**Searching sheets that contain hafnium for a given work function**

The task is to find, among 10 sheets that contain hafnium, a crystal whose work function is 5.17 eV within 0.04 eV. I run LDA in SIESTA 5.4.2 for one candidate after another.

From earlier calculations I already know the mean nearest-neighbour distance of every candidate:

| candidate | form | mean nearest-neighbour distance (Å) |
|---|---|---|
| Hf2VS6 | single layer | 2.424 |
| HfTeSe | single layer | 2.706 |
| HfTaSe4 | 3 layers | 2.597 |
| HfVS4 | single layer | 2.388 |
| HfSnSe2S2 | 2 layers | 2.559 |
| Hf3SnSe8 | 2 layers | 2.653 |
| HfTaSn2S8 | single layer | 2.495 |
| HfWTe4 | single layer | 2.762 |
| HfTe5 | 2 layers | 2.888 |
| HfVSe4 | single layer | 2.538 |

I choose the candidates using a trend from earlier results: among sheets that contain hafnium, the work function is mostly smaller where the mean nearest-neighbour distance is larger.

I start with HfTe5. The calculation gives 4.85 eV.

The result is below the target. I therefore choose HfWTe4, with a smaller mean nearest-neighbour distance of 2.762 Å, and get 5.17 eV.

It matches the target of 5.17 eV within the tolerance, so this is the crystal I was looking for.